The question is which pressure gives SnSe (GeS type) a shortest interatomic distance of 2.740 Å, within 0.002 Å. It was answered by calculations with r2SCAN+rVV10 in the unnamed code. Calculations are available only at the following settings: 0, 0.9, 2.1 and 4.5 GPa.

The search begins at 0 GPa, which gives 2.757 Å. The value so far is too high. Since pressure usually brings the atoms closer together, the next setting to try is 2.1 GPa, which gives 2.739 Å. That meets the target within the tolerance, which ends the search after two runs. Interpolation between the runs gives about 1.983 GPa as the setting for exactly 2.740 Å.